## Identification of a crystal with a specified density among crystals of space group Fmmm

A density of 5.777 g/cm³, within 0.400 g/cm³, is the target of this search among 12 crystals of space group Fmmm. For each candidate, the density is obtained from a separate PBEsol calculation in VASP 6.6.1. The candidates are listed below together with their mean atomic mass, which is known beforehand.

| candidate | mean atomic mass (u) |
|---|---|
| K | 39.1 |
| Nb | 92.9 |
| Sb | 121.8 |
| Sn | 118.7 |
| Be | 9.0 |
| Hf | 178.5 |
| Na | 23.0 |
| Pd | 106.4 |
| Y | 88.9 |
| HBr | 40.5 |
| In | 114.8 |
| Si | 28.1 |

The choice of candidates is guided by earlier results for crystals of space group Fmmm, in which a higher mean atomic mass mostly goes with a higher density.

For Nb, the first candidate, the calculated density is 8.430 g/cm³. This result is above the target, so a crystal with a lower mean atomic mass is taken next: HBr, whose mean atomic mass is 40.5 u. It gives 2.866 g/cm³. This result is below the target, so a crystal with a higher mean atomic mass is taken next: Y, whose mean atomic mass is 88.9 u. It gives 4.642 g/cm³. The search was ended at this stage. According to the guiding rule and the values computed so far, a mean atomic mass between 88.9 u and 92.9 u would be required. None of the untried candidates has a mean atomic mass in that range. The closest value, 4.642 g/cm³, was obtained for Y.